The task: find the biaxial strain in the (0001) plane at which Sc4InN5 (R-3m) has a density of 5.13 g/cm³, to within 0.02 g/cm³. We compute with PET-MAD-S 1.6 in UPET. Only -3, -1.5, 0, +1.5 and +3 % are available as settings for the runs.

We start at 0 % and obtain 5.26 g/cm³. We know that stretching a crystal usually lowers its density. With the current value too high, this points to +1.5 %, which yields 5.14 g/cm³. With this run the target 5.13 g/cm³ is met within the tolerance. The search is complete after two runs.